# Thickness of a film with (11-20) faces and the electron affinity of BN (wurtzite)

Calculations with HSE06@PBE in GPAW 26.7.0 show at which thickness of a film with (11-20) faces the electron affinity of BN (wurtzite) comes to 2.12 eV, within 0.04 eV. The geometries come from an earlier relaxation with PBE. The available settings are 3.8, 6.4, 8.9 and 11.5 Å. No others can be used.

At 3.8 Å, the first run yields 3.51 eV. The search started from an extreme setting. That run gave a value that was too high. All remaining settings therefore lie on one side. The next choice was 6.4 Å, which gave 2.30 eV. The direction was right, the step too short. A run at 11.5 Å goes further and gives 2.13 eV. This is within the tolerance, and the search ends.

The table below lists all runs in the order they were made.

```
thickness (Å)	electron affinity (eV)
3.8	3.51
6.4	2.30
11.5	2.13
```